The aim was to find, among 9 crystals that contain carbon, a crystal with a mean nearest-neighbour distance of 2.25 Å within 0.03 Å. Calculations used PBE in the unnamed plane-wave code, one candidate after another.

For each candidate, the table gives the known mean atomic mass.

| candidate | mean atomic mass (u) |
|---|---|
| SiGeC (Cm) | 38 |
| HgPd3C (Pm-3m) | 106 |
| MnCO3 (R-3c) | 23 |
| WC (WC type) | 98 |
| ZnFeC2O6 (R-3) | 24 |
| Si6PbC7 (R3m) | 33 |
| Cr2MoCN2 (Amm2) | 40 |
| TaNb6C7 (R-3m) | 59 |
| LiAgC12 (P6/mmm) | 18 |

The choice of candidates followed a trend from earlier results for crystals that contain carbon. In these, the mean atomic mass and the mean nearest-neighbour distance mostly rise together.

For ZnFeC2O6, the first candidate, the mean nearest-neighbour distance is 1.47 Å. The value is too low. The next candidate, HgPd3C, has a higher mean atomic mass of 106 u and gives 2.27 Å. This is the crystal that was sought.